### Screening crystals with the cubic Laves structure for a target elastic constant C44

Among 13 crystals with the cubic Laves structure, one with an elastic constant C44 of 68.80 GPa within 4.00 GPa is sought. PET-OMat-S calculations in UPET, one candidate at a time.

Below are the volumes per atom of all candidates, as calculated earlier.

```
candidate	volume per atom (Å³)
TaCo2	12.63
MgAg2	19.88
ZrAl2	17.75
ScFe2	14.02
LaAl2	22.58
NaPt2	18.15
ScCo2	13.61
NaCu2	15.67
NbOs2	16.26
Cu2Ag	13.96
MnCo2	12.29
CaPt2	19.07
ZrNb2	20.37
```

Earlier results for crystals with the cubic Laves structure show that a larger volume per atom mostly goes with a lower elastic constant C44. This guides the choice of candidates.

Candidate 1 is ZrNb2, with an elastic constant C44 of 23.58 GPa.

Since the result falls short, the next pick has a smaller volume per atom: NaCu2 at 15.67 Å³, yielding 30.93 GPa.

Below the target, so a smaller volume per atom is tried next. MnCo2, at 12.29 Å³, gives 73.82 GPa.

The last two results, joined linearly, point to a volume per atom of about 12.69 Å³. Of those left, TaCo2 is closest (12.63 Å³). Result 129.69 GPa.

Contrary to the rule of thumb, TaCo2 moved the result away from the target. Something besides volume per atom matters here. The search goes on. Since the result exceeds the target, the next candidate should have a larger volume per atom. ScFe2, at 14.02 Å³, is selected and yields 71.49 GPa.

ScFe2 meets the target with 71.49 GPa, after five runs.